Question: which of 10 crystals of space group I-4m2 has a band gap of 4.41 eV, within 0.10 eV? The band gap is calculated for one candidate at a time, with LDA in SIESTA 5.4.2. Relaxation of the structures was done separately, with PBE, before the runs listed here.

Known mean atomic masses of the candidates:

```
candidate   mean atomic mass (u)
Sc2GaInN4                   41.3
HfTiSi2O8                   34.2
HfTiGe2O8                   41.6
Si2Ge3Pb                    80.2
GaPb                       138.5
GeBi2Te2S2                 115.7
HfSi2SnO8                   40.1
TiTaO4                      48.8
TiWO4                       49.3
ZrHfSi2O8                   37.8
```

For crystals of space group I-4m2, earlier results link a higher mean atomic mass with a smaller band gap in most cases. Candidates are picked with this in mind.

Starting with GaPb, the band gap comes out at 0.00 eV. The result lies below the target. The next candidate therefore has a lower mean atomic mass: ZrHfSi2O8, at 37.8 u, which gives 4.46 eV. This is the crystal that was looked for, so the search stops here.